## Search over biaxial strain in the (11-20) plane for a wanted in-plane stress of ScGaO3 (P6_3/mmc)

Calculations with r2SCAN in the unnamed code determine the biaxial strain in the (11-20) plane that brings the in-plane stress of ScGaO3 (P6_3/mmc) to -4.102 GPa within 0.700 GPa. Runs are possible only at -2.4, -1.2, +1.2 and +2.4 %.

Run 1 at -2.4 %: -7.213 GPa.

Current value: too low. Because more stretching needs more tensile stress, the search moves to +1.2 % and obtains 3.708 GPa.

By a straight line through the last two runs, the target lies at about -1.4 %. Run at -1.2 %, the nearest available: -3.659 GPa.

That matches -4.102 GPa within tolerance, and the search stops here, after three runs.